### How I found the share of Ag replaced by Pd for a chosen mean nearest-neighbour distance in CoAg (R-3m)

To find the share of Ag replaced by Pd that brings the mean nearest-neighbour distance of CoAg (R-3m) to 2.6544 Å (within 0.0040 Å), I ran a series of PBEsol calculations in VASP. Runs are only possible at 0, 25, 50, 75 and 100 %, so I'll stick to those.

My first run was at 25 %, which gives 2.6651 Å.

The value is above the target, and with a single point I can't tell the direction, so I tried 50 % next, which gives 2.6465 Å.

I ended up bracketing 2.6544 Å between 25 % and 50 %. These are adjacent settings and neither gets within the tolerance. Of the two, 50 % comes closest at 2.6465 Å, and linear interpolation puts the target at about 39 %.